The aim is to establish, by MACE-MPA-0 calculations in MACE, the biaxial strain in the (001) plane at which the strain normal to the plane of Si4SnC5 (I-4m2) equals -1.340 % to within 0.100 %. Only the settings -1.5, -0.75, +0.75 and +1.5 % are available for calculation.

The first run, at -0.75 %, gives 0.716 %. The value so far is too high. Since a crystal that is stretched in a plane usually gets thinner across it, the next setting is +0.75 %, on the side this indicates. It gives -0.706 %. The last two runs, joined by a straight line, point to about +1.42 %. The run at +1.5 %, the nearest available, gives -1.392 %. The value falls within tolerance, which concludes the search after three runs.